# Matching a target effective electron mass within a set of crystals of four elements

Here the aim was an effective electron mass of 1.8 mₑ, within 0.1 mₑ, among 13 crystals of four elements. Each candidate was calculated in turn at the PBEsol level in VASP 6.6.1. Values of the band gap from earlier calculations are available for all candidates and are collected in the table below.

```
candidate            band gap (eV)
CsAg2ICl2 (P2_1/m)           2.195
CsLaSn2O6 (P4/mmm)           1.045
Mg5HgTe4Se2 (P3m1)           0.571
LaLuMgO4 (Aem2)              3.953
Mg2AlAgS4 (Aem2)             1.570
NaLiZn3Te4 (P-43m)           1.264
Al2Ga2InAs5 (I-4m2)          0.597
LaIn2SbO6 (P-3m1)            0.791
ZrZn2SiO6 (R3)               3.471
NaLuCo4O8 (F-43m)            0.806
LaYSc2O6 (Pmn2_1)            4.174
YAl3P3N (Cm)                 1.076
Ca2HfPbO6 (I4/m)             2.284
```

In earlier results for crystals of four elements, those with a larger band gap were mostly found to have a larger effective electron mass, and the candidates were selected accordingly.

1. For Mg2AlAgS4, the first candidate, the calculated effective electron mass is 0.2 mₑ.
2. The result falls short of the target. Moving to a larger band gap, we calculated LaYSc2O6 (4.174 eV) and obtained 1.8 mₑ.

This crystal is therefore the one sought, and the search ended after two runs.